Among 16 films with (100) faces that contain silicon, we look for one whose work function comes to 3.5 eV, with a tolerance of 0.1 eV. We compute the work function candidate by candidate, using PBE in VASP 6.6.1. Earlier calculations give the mean nearest-neighbour distance of each candidate, as listed below.

| candidate | crystal structure | film | mean nearest-neighbour distance (Å) |
|---|---|---|---|
| Pd3SiSn2(100) | – | 9 Å, Si at the surface | 2.5751 |
| WMoSi4(100) | C2/m | 8.1 Å | 2.5629 |
| TiTaSi2(100) | Immm | 5.4 Å | 2.5801 |
| Si2Ge3Pb(100) | I-4m2 | 4.1 Å | 2.5460 |
| TiNiSi(100) | Pnma | 9.2 Å | 2.3801 |
| HfTiSi2(100) | – | 7 Å, Hf at the surface | 2.6822 |
| La2Co2SiSn(100) | – | 8 Å, Sn at the surface | 2.5136 |
| Ir2SiGe(100) | P2_1 | 4.8 Å | 2.4661 |
| TiCoNiSi6(100) | I4mm | 5.5 Å | 2.3472 |
| Fe2SiGe(100) | P2_1 | 9.1 Å | 2.3559 |
| W2MoSi6(100) | Fmmm | 4.6 Å | 2.5493 |
| YTiSi(100) | P4/nmm | 8.1 Å | 2.7167 |
| Pt2SiGe(100) | Pmn2_1 | 9.1 Å | 2.4341 |
| Ti2CoNiSi2(100) | Pmn2_1 | 5.5 Å | 2.3765 |
| LiYAlSi2(100) | Imm2 | 6.0 Å | 2.6205 |
| SrCdSi3(100) | I4mm | 9.3 Å | 2.6453 |

Earlier results show a trend for films with (100) faces that contain silicon. When their mean nearest-neighbour distance is larger, their work function is mostly smaller, so I let this guide the choice.

The first candidate is HfTiSi2(100), and its work function is 3.7 eV.

Since the last value is too high, the next candidate is YTiSi(100), with a larger mean nearest-neighbour distance of 2.7167 Å. We obtain 3.5 eV.

This matches 3.5 eV within the tolerance, so the search ends here after two runs.